## Crystals of the Cu3Au type: selection by lattice parameter a

To identify which of 16 crystals of the Cu3Au type had a lattice parameter a of 4.1301 Å within 0.0200 Å, the candidates were calculated individually with SevenNet-0 in SevenNet. Values of the mean atomic mass, already known for every candidate, are given in the table below.

```
candidate,mean atomic mass (u)
Cu3Pt,96.43
CaPb3,165.42
Pd3Pt,128.59
NiPt3,160.98
NiCu3,62.33
TiPt3,158.28
FeNi3,57.98
TaCo3,89.44
TiPd3,91.78
Ag3W,126.86
Fe3Pt,90.65
Au3Pt,196.50
MnZn3,62.77
MgAg3,86.98
TiCu3,59.63
VRh3,89.92
```

Earlier results for crystals of the Cu3Au type showed that those with a higher mean atomic mass mostly had a larger lattice parameter a, and this guided the choice of candidates.

1. The first candidate was MnZn3, whose lattice parameter a came out as 3.8084 Å.
2. As the value fell short of the target, the next candidate was Cu3Pt, whose mean atomic mass was higher at 96.43 u. The result was 3.7187 Å.
3. The result for Cu3Pt moved away from the target, contrary to the rule of thumb, which showed that the mean atomic mass was not the only factor. To raise the result, a candidate with a higher mean atomic mass was selected, namely TiPt3 (158.28 u). It gave 3.9531 Å.
4. Being too low, the result led to the choice of Au3Pt, a crystal with a higher mean atomic mass of 196.50 u, which yielded 4.1137 Å.

With this result the search was complete, as the crystal met the target.